The aim was to find the biaxial strain in the (001) plane for which the density of YSc2AlN4 (I-4m2) equals 4.775 g/cm³ to within 0.010 g/cm³. To this end, PBEsol calculations were run with VASP. Calculations can be performed only at the following settings: -1.5, -0.75, 0, +0.75 and +1.5 %.

The search was started at 0 %. The result was 4.731 g/cm³. A value that is too low has been obtained up to this point. Since stretching a crystal usually lowers its density, the setting -1.5 % is selected next, and the result is 4.834 g/cm³. Drawing a straight line through the last two points yields about -0.64 % for the target. The next run was therefore performed at -0.75 %, giving 4.782 g/cm³. This lies within the tolerance, and the search is ended.